The task is to find, among 13 crystals that contain hafnium, one with a volume per atom of 13.1 Å³ (within 0.3 Å³). Candidates are calculated one by one using PBEsol in VASP 6.6.1. The candidates and their known mean atomic mass are as follows.

```
candidate	mean atomic mass (u)
Sr2HfSnS6 (P-3m1)	66.5
ZrHfW2N4O4 (Cm)	63.1
HfSi5N8 (I-4)	30.8
Hf5TiC2N4 (P-3m1)	85.0
Hf4SnO10 (C2/m)	66.2
HfTi2MoN4 (P3m1)	53.3
Zr2HfNb2N5 (Immm)	61.7
HfMoP (P-62m)	101.8
BaHfAs2O8 (P-3m1)	49.5
HfSi2C3 (P3m1)	45.1
HfWO4 (Cmmm)	71.1
HfNbGe2 (P4/mmm)	104.2
Zr3HfO8 (P-4m2)	48.3
```

Among crystals that contain hafnium, a higher mean atomic mass has mostly gone with a larger volume per atom in earlier results. That guides the choice here.

The first candidate is Hf4SnO10. Its volume per atom comes out at 10.6 Å³. The value falls short, so we pick Hf5TiC2N4, with a higher mean atomic mass of 85.0 u. Its result is 11.3 Å³. That is below the target. A crystal with a higher mean atomic mass should help, so HfMoP (101.8 u) is next, giving 15.3 Å³. The window for the mean atomic mass is 85.0 u to 101.8 u, based on the results so far and the rule guiding the search. Checked against the untried candidates, it comes up empty. The nearest value we found was 11.3 Å³, for Hf5TiC2N4. The search ends without a match.